Band gap of PbBr2 (single layer) versus biaxial strain in its plane: search for a target value

We search for the biaxial strain in its plane that brings the band gap of PbBr2 (single layer) to 2.71 eV, within 0.01 eV, using BLYP calculations in Quantum ESPRESSO 7.5. The calculations use structures relaxed with PBEsol. The available settings are limited to 0, +1.2, +2.4 and +4.8 %.

A first run at 0 % gives 2.79 eV.

With the value of the first run too high at the extreme setting, the search can proceed in one direction only. It continues with +2.4 %, giving 2.65 eV.

A straight line through the last two runs reaches the target at about +1.4 %. The nearest available setting, +1.2 %, gives 2.71 eV.

The result meets the target of 2.71 eV within tolerance, so the search stops here, after three runs.